## Screening crystals that contain aluminium for a target band gap

Which of 10 crystals that contain aluminium reaches a band gap of 1.58 eV, within 0.09 eV? Candidates are calculated one after another with HSE06@PBE in GPAW. The calculations used structures previously relaxed with PBEsol.

The table gives the known mean atomic mass of every candidate.

| candidate | structure | mean atomic mass (u) |
|---|---|---|
| Al6SbAs3P2 | P31m | 47.53 |
| Y2Al3GaIn2O12 | R3 | 37.51 |
| Al3GaSb3As | R3m | 73.86 |
| Al3In2Sb2P3 | Cm | 64.70 |
| Al2Ga2AsP3 | Cm | 45.16 |
| AlGa4As4P | Cm | 63.65 |
| AlAgO2 | P6_3/mmc | 41.71 |
| Al5InP6 | P31m | 36.30 |
| AlGa3O6 | Pm | 33.21 |
| YAlN2 | R3m | 35.98 |

For crystals that contain aluminium, earlier results link a higher mean atomic mass to a smaller band gap in most cases. This trend guides which candidate comes next. The first candidate is Al5InP6, with a band gap of 2.57 eV. Al2Ga2AsP3 follows, chosen for its higher mean atomic mass of 45.16 u. Result: 2.17 eV. The value is too high. AlGa4As4P, whose mean atomic mass is higher at 63.65 u, gives 1.81 eV. The result is above target. Next is Al3In2Sb2P3, with a higher mean atomic mass of 64.70 u, giving 1.64 eV. With this result inside the tolerance, this crystal is the answer. The search ends.